The question was which share of Se replaced by S brings the longitudinal speed of sound of ZnSe (zinc blende) to 4.5 km/s, give or take 0.1 km/s. I answered it with PET-OMAD-S runs in UPET 0.3.1. Keep in mind that the settings are limited to 0, 25, 50, 75 and 100 %.

The first run, at 100 %, gave 5.3 km/s. The value from the first run was too high, and that run already used an extreme setting. So the search can only go one way. 50 % comes next and gives 4.8 km/s.

A linear estimate from the last two runs puts the target near 20 %. I used 25 %, the closest setting available. The result was 4.5 km/s. This lies within the tolerance of the target. The search took three runs.

All runs are in the table below, first to last.

| share replaced (%) | longitudinal speed of sound (km/s) |
|---|---|
| 100 | 5.3 |
| 50 | 4.8 |
| 25 | 4.5 |